# Selection of a crystal with a target volume per atom from crystals of space group I-42d

Calculations with PBEsol in VASP are used to identify which of 9 crystals of space group I-42d has a volume per atom of 17.90 Å³, within 0.60 Å³. The candidates are treated one at a time. The mean atomic mass of each candidate is already known and is listed below.

\begin{tabular}{lr}
\hline
candidate & mean atomic mass (u) \\
\hline
GaCuS2 & 49.35 \\
GaAuS2 & 82.70 \\
CaBeO2 & 20.27 \\
CuBO2 & 26.59 \\
AlAgSe2 & 73.20 \\
Ga2AsP & 61.34 \\
AlCuSe2 & 62.12 \\
AlAuSe2 & 95.47 \\
ScInN2 & 46.95 \\
\hline
\end{tabular}

Within crystals of space group I-42d, earlier results show a larger volume per atom mostly accompanying a higher mean atomic mass, which guides the selection. Starting with CuBO2, the calculation gives a volume per atom of 7.98 Å³. The result lies below the target. Moving to a higher mean atomic mass, the next candidate is AlCuSe2, at 62.12 u, and it gives 21.34 Å³. A straight line through the last two results puts the target at a mean atomic mass of about 52.97 u. Of those left, GaCuS2 comes nearest (49.35 u), and it gives 18.28 Å³. The search is complete, since this crystal meets the target, 17.90 Å³.